**Solution: choosing among crystals of space group Pm-3m by longitudinal speed of sound**

Out of 12 crystals of space group Pm-3m, we want the one with a longitudinal speed of sound of 3.903 km/s, within 0.200 km/s. Calculations use PET-OMat-S in UPET and treat one candidate at a time.

The mean atomic mass is already known for every candidate and is listed below.

| candidate | mean atomic mass (u) |
|---|---|
| Sc3AlGe | 46.90 |
| Mn4P | 50.15 |
| Ti3CdC | 53.60 |
| EuB6 | 30.97 |
| MnNi2Sb | 73.52 |
| Sc3AlC | 34.77 |
| Fe4N | 47.48 |
| Ba4Se3S | 102.29 |
| Sc3AlSi | 37.99 |
| Hf4CN3 | 96.00 |
| Zr3VC4 | 46.58 |
| Ru3GaC | 76.99 |

Among crystals of space group Pm-3m, a higher mean atomic mass has so far mostly gone with a lower longitudinal speed of sound. This guides the choice of the next candidate.

1. The first candidate is EuB6, and its longitudinal speed of sound comes out as 7.246 km/s.
2. That is too high, so the next candidate has a higher mean atomic mass: Ru3GaC, with 76.99 u. It gives 6.505 km/s.
3. The value exceeds the target. Next is Ba4Se3S, with a higher mean atomic mass, namely 102.29 u. The calculation gives 3.748 km/s.

The search ends here, since this is the crystal we wanted.